# Matching a target maximum zone-centre phonon frequency without LO shift within crystals of space group Cm

Task: among 10 crystals of space group Cm, find one with a maximum zone-centre phonon frequency without LO shift of 763 cm⁻¹, within 20 cm⁻¹. Method: PBEsol. Program: the unnamed code. One candidate per run.

The candidates and their bulk modulus, as known from earlier calculations, are as follows.

```
candidate	bulk modulus (GPa)
B6AsN5	295.7
Al5Ga3Sb4As4	55.5
B3SbAsP	135.2
ZrHf2Pb3O9	136.5
Sc2Ge2Te4Se	44.0
ZnCdHg4Se6	53.3
Cu2HgSiTeSeS2	68.9
Zn2CdTe2S	53.0
CaMg2ZnCd2Se6	47.4
MgHgS2	58.1
```

Among crystals of space group Cm, a higher bulk modulus mostly goes with a higher maximum zone-centre phonon frequency without LO shift, according to earlier results. We use this to choose the next candidate.

Start with CaMg2ZnCd2Se6. The run gives 296 cm⁻¹. The last result is too low, so the search moves to a higher bulk modulus. ZrHf2Pb3O9 (136.5 GPa) gives 780 cm⁻¹. This crystal is the one sought. The search ends.